The task is to find which of 13 crystals that contain cobalt has a maximum zone-centre phonon frequency without LO shift of 265.86 cm⁻¹, within 20.00 cm⁻¹. The maximum zone-centre phonon frequency without LO shift is calculated one candidate at a time with vdW-DF-cx in SIESTA 5.4.2.

Previous calculations provide the volume per atom of all candidates, as follows:

```
candidate  structure  volume per atom (Å³)
GaCo       CsCl type                11.753
CoN2       CdI2 type                 8.307
CoSi2       fluorite                12.807
MgCoO2          P3m1                11.802
CoAuSn8         C222                24.077
Co2Ag      CdI2 type                12.820
LiCoO2          R-3m                 8.058
TiCo       CsCl type                12.796
CaCoO2        P4/mmm                11.243
CdCoF4          Cmmm                13.560
ZnCoO2         P-6m2                11.095
CoNiSn8         C222                22.637
CoMo2           Fmmm                13.631
```

The choice is guided by earlier results for crystals that contain cobalt: in those, a larger volume per atom mostly came with a lower maximum zone-centre phonon frequency without LO shift.

Starting with CdCoF4, the calculated maximum zone-centre phonon frequency without LO shift is 482.55 cm⁻¹. That is too high, so the next candidate should have a larger volume per atom: CoNiSn8, with a volume per atom of 22.637 Å³. It gives 197.84 cm⁻¹. This is less than the target, which points toward a smaller volume per atom. CoMo2, with 13.631 Å³, gives 267.39 cm⁻¹. At 267.39 cm⁻¹, the result for CoMo2 is within the tolerance, and the search stops after three runs.